## Which of the crystals that contain oxygen has the wanted band gap?

Among 8 crystals that contain oxygen, we look for one with a band gap of 0.949 eV, within 0.200 eV. We calculate candidates one by one with PBE+D3(BJ) in Quantum ESPRESSO.

For each candidate, the table gives the known mean atomic mass.

```json
[
  {"candidate": "MgSn3O4 (P4mm)", "mean atomic mass (u)": 56},
  {"candidate": "LiPH2O2 (C2/m)", "mean atomic mass (u)": 12},
  {"candidate": "H3OF (Pnma)", "mean atomic mass (u)": 8},
  {"candidate": "Mg2SO (P4/mmm)", "mean atomic mass (u)": 24},
  {"candidate": "ZnSn3O4 (P4mm)", "mean atomic mass (u)": 61},
  {"candidate": "AlBiO3 (R3m)", "mean atomic mass (u)": 57},
  {"candidate": "Cd3Cu2Sn3O8 (P4mm)", "mean atomic mass (u)": 59},
  {"candidate": "Ba2SeO (P3m1)", "mean atomic mass (u)": 92}
]
```

For crystals that contain oxygen, earlier results link a higher mean atomic mass to a smaller band gap in most cases. We let this steer the search.

1. We start with AlBiO3, whose band gap comes out at 2.521 eV.
2. That is too high, so we turn to a crystal with a higher mean atomic mass: ZnSn3O4, with 61 u. It gives 0.987 eV.

With this crystal the search is complete after two runs, since it is the one we are looking for.